For AlGa2InO6 (Cm), the strain along [001] under uniaxial stress is to be found at which the uniaxial stress equals 4.14 GPa within 0.40 GPa. To this end, a series of calculations is performed in VASP 6.6.1 with PBE. Runs were possible at -2, -1, +1 and +2 % only, and the discussion below is confined to these settings.

As a starting point, the calculation at -1 % gives -2.11 GPa.

At +1 %, the calculation gives 2.07 GPa. This setting was selected because the preceding value was too low and because more stretching needs more tensile stress.

The straight line defined by the last two results crosses the target at roughly +2.0 %. The run at +2 %, the nearest setting, gives 4.08 GPa.

This lies within the tolerance, and the search therefore ends after three runs.